Which of the crystals of space group C2 has the wanted band gap

Our goal is a crystal with a band gap of 4.238 eV, allowing 0.200 eV either way. There are 12 crystals of space group C2 to choose from, and each calculation, done with WC in Quantum ESPRESSO 7.5, covers one of them. The structures used here were relaxed beforehand with PBEsol. Each candidate's mean atomic mass is known in advance and listed here.

\begin{tabular}{lr}
\hline
candidate & mean atomic mass (u) \\
\hline
SiGeO4 & 27 \\
Ga2In4Sb3As2P & 95 \\
Ge3Sn3N8 & 49 \\
Y2TaNbO8 & 48 \\
ZrHfSi2Ge2 & 79 \\
Si2Ge3SnN8 & 36 \\
ZnHg2Te3 & 142 \\
Si2SnO6 & 30 \\
Y4TaNb2SbO16 & 46 \\
SnSiO4 & 35 \\
CdSn2TeSe2 & 106 \\
B3BiO6 & 34 \\
\hline
\end{tabular}

For crystals of space group C2, earlier results show the mean atomic mass and the band gap mostly moving in opposite directions, so a higher mean atomic mass suggests a smaller band gap. That guides our choice. First up is Y2TaNbO8, with a result of 3.643 eV. This is too low, so a crystal with a lower mean atomic mass is chosen next: Si2Ge3SnN8, with a mean atomic mass of 36 u. It gives 1.866 eV. The result for Si2Ge3SnN8 moved away from the target, against the rule of thumb. So the mean atomic mass is not all that counts here. Since the result is too low, SiGeO4 comes next. Its mean atomic mass of 27 u is lower. The calculation gives 4.339 eV. That matches the target of 4.238 eV, so the search ends with this crystal.